**Searching crystals of space group P4/mmm for a chosen density**

Here the goal is a density of 8.78 g/cm³, to within 0.30 g/cm³, and the candidates are 10 crystals of space group P4/mmm. Using EAM in LAMMPS, we calculate them one at a time. Here is the known mean atomic mass for each candidate:

```
candidate  mean atomic mass (u)
W5Mo3                    150.88
Co6PdPt                   81.89
FeCoPt2                  126.23
Co2NiPt                   92.91
AgPb                     157.53
TaCo6Mo                   78.81
FeNi3                     57.98
FeCoNi2                   58.04
TiTa                     114.41
FeCoPd2                   81.90
```

Earlier results for crystals of space group P4/mmm offer a useful guide: those with a higher mean atomic mass mostly have a higher density as well.

1. The first candidate is Co2NiPt, with a density of 13.17 g/cm³.
2. The result is above the target, so we turn to a crystal with a lower mean atomic mass, namely FeNi3 (57.98 u), which gives 8.69 g/cm³.

This is the crystal we were looking for.